Setting the volume per atom of AlBAs2 (R3m) through the choice of biaxial strain in the (0001) plane

At which biaxial strain in the (0001) plane does the volume per atom of AlBAs2 (R3m) come to 17.696 Å³, within 0.030 Å³? This is determined with PBEsol+D3(BJ) in GPAW 26.7.0. Runs exist for -0.8, 0, +0.8 and +1.6 % and for no other setting.

At −0.8 %, the first run yields 17.480 Å³. The value so far is too low. Since stretching a crystal usually gives it more volume, the next setting is +0.8 %, which gives 17.938 Å³.

From a straight line through the last two results, the target lies at about −0.05 %. We run at 0 %, the nearest setting available, and obtain 17.709 Å³. This meets the target within tolerance, which ends the search.